Screening crystals with the Heusler structure for a target density

One of 15 crystals with the Heusler structure is wanted with a density of 2.511 g/cm³, within 0.200 g/cm³. Candidates are calculated one at a time with PBEsol, using the unnamed code. The following table gives the known mean atomic mass for every candidate.

| candidate | mean atomic mass (u) |
|---|---|
| MnCo2Sb | 73.6 |
| YInCu2 | 82.7 |
| FeRu2Pb | 116.3 |
| TiTaRu2 | 107.7 |
| MnFe2Si | 48.7 |
| CoRu2Sn | 94.9 |
| ZnFeCo2 | 59.8 |
| AlFe2Si | 41.7 |
| CoCuAg2 | 84.6 |
| LaInCu2 | 95.2 |
| MgNi2Sn | 65.1 |
| Li2TiAl | 22.2 |
| TiTaNb2 | 103.7 |
| V2FeW | 85.4 |
| FeCo2Si | 50.4 |

Past results for crystals with the Heusler structure suggest that a higher mean atomic mass mostly comes with a higher density. The search leans on that tendency when picking candidates.

The calculation begins with TiTaNb2 and returns 9.985 g/cm³. Since the value is above the target, the search moves to a crystal with a lower mean atomic mass, namely Li2TiAl (22.2 u), which gives 2.546 g/cm³. That is within the tolerance, so this crystal is the one the search was looking for, found after two runs.